Goal: among 13 films that contain mercury, find one with a minimum direct gap of 1.46 eV (tolerance 0.05 eV). Each candidate is calculated separately in GPAW at the PBEsol level. Listed here: mean nearest-neighbour distance for every candidate, taken from earlier calculations.

| candidate | crystal structure | film | mean nearest-neighbour distance (Å) |
|---|---|---|---|
| HgTe(10-10) | wurtzite | 16.0 Å | 2.7838 |
| HgS(110) | zinc blende | 12.5 Å | 2.4955 |
| Hg2SeS(11-20) | P3m1 | 4.3 Å | 2.4767 |
| MgHg2SeS2(100) | I-4m2 | 6.3 Å | 2.4867 |
| CdHgS2(11-20) | P3m1 | 6.2 Å | 2.4690 |
| CdHg2Te2Se(010) | – | 14 Å, Se at the surface | 2.7108 |
| HgSe(11-20) | wurtzite | 6.5 Å | 2.6048 |
| CdHgTeS(11-20) | P3m1 | 6.5 Å | 2.5621 |
| CsHgSe(001) | – | 7 Å, Cs at the surface | 2.9612 |
| CaHgF4(010) | Cmmm | 11.1 Å | 2.2230 |
| Zn2HgSeS2(100) | Imm2 | 7.9 Å | 2.3358 |
| Hg2TeSe(110) | Pmc2_1 | 3.9 Å | 2.6364 |
| HgCdSe2(11-20) | P3m1 | 6.5 Å | 2.5922 |

For films that contain mercury, earlier results link a larger mean nearest-neighbour distance with a smaller minimum direct gap in most cases. Candidates are picked with this in mind.

1. Run 1 is HgSe(11-20). Result: 1.10 eV.
2. To bring the value up, Hg2SeS(11-20) is chosen (mean nearest-neighbour distance 2.4767 Å, smaller). Result: 1.47 eV.

It meets the target of 1.46 eV. This is the crystal sought.